Question: at which pressure does the density of Mg4As2O9 (P-3) reach 4.36 g/cm³, within 0.01 g/cm³? We answer this with SevenNet-0 calculations in SevenNet 0.13.0. The list of possible settings is fixed: 0, 2, 4, 6 and 8 GPa. Runs at other settings are not possible.

Run 1 is at 0 GPa and gives 4.25 g/cm³. The search stands at a value that is too low. It is known that pressure raises the density. Following that, the next setting is 2 GPa. It gives 4.30 g/cm³. A linear estimate from the last two points puts the target near 4.4 GPa. We run 4 GPa, the closest setting. It gives 4.36 g/cm³. The result falls within the tolerance. The search is done, with three runs in total.